The aim here is to find the share of O replaced by S at which the lattice parameter a of YCd4SbO4 (P4/mmm) reaches 5.155 Å, within 0.030 Å. This is done with calculations using PBE in CP2K. Only a fixed set of settings is available for the runs, namely 0, 25, 50 and 100 %.

The value at 0 %, the first setting tried, is 4.758 Å. Since the first result was too low and it came from the setting at the very end of the range, the search had to move in the only direction left. This led to 50 %, which gave 5.136 Å. This meets the target of 5.155 Å within the tolerance, and the search ends.